### Which strain along [110] under uniaxial stress gives Al2RhRu (P4/mmm) the wanted uniaxial stress

The uniaxial stress of Al2RhRu (P4/mmm) depends on the strain along [110] under uniaxial stress. Which strain along [110] under uniaxial stress gives 6.593 GPa, within 0.600 GPa? MACE-MPA-0 calculations in MACE 0.3.16 are used to find out. Runs are available only at -2, -1, +1 and +2 %.

First run: −2 %, giving −6.546 GPa. The value is too low, and more stretching needs more tensile stress. So −1 % comes next. It gives −3.248 GPa.

A straight line through the last two runs reaches the target at about +2.0 %. The nearest setting available is +2 %. It gives 6.183 GPa. This is within the tolerance. The search ends.